# Which of the crystals of space group P-6m2 that contain nitrogen reaches a wanted elastic constant C13

I look among 14 crystals of space group P-6m2 that contain nitrogen for one with an elastic constant C13 of 158.0 GPa within 4.0 GPa, calculating each candidate in turn with r2SCAN in the unnamed code. For each candidate, the formation energy is available from earlier calculations:

```
candidate,formation energy (eV/atom)
HfTi2NbN4,-1.68
TaNb2CN2,-1.01
Hf3MoN4,-1.37
HfNbV2N4,-1.30
Nb2VCN2,-0.92
HfMo3N4,-0.60
TaMo3N4,-0.70
Ta2MoN3,-0.99
Zr2HfTaN4,-1.71
VW2N3,-0.60
Zr2TaNbN4,-1.56
Nb2WCN2,-0.74
VMo3N4,-0.65
HfNb2WN4,-1.09
```

For crystals of space group P-6m2 that contain nitrogen, a higher formation energy has mostly gone with a higher elastic constant C13 in earlier results, and this guided my choice.

My first calculation is for VW2N3 and gives 228.4 GPa. The result is too high. I move to a lower formation energy and try Hf3MoN4 (-1.37 eV/atom), which gives 168.8 GPa. From a straight line through the last two points, the target should lie at a formation energy of about -1.51 eV/atom. Among the remaining crystals, Zr2TaNbN4 at -1.56 eV/atom is closest. It gives 155.4 GPa. So this crystal is the one I was looking for, found after three runs.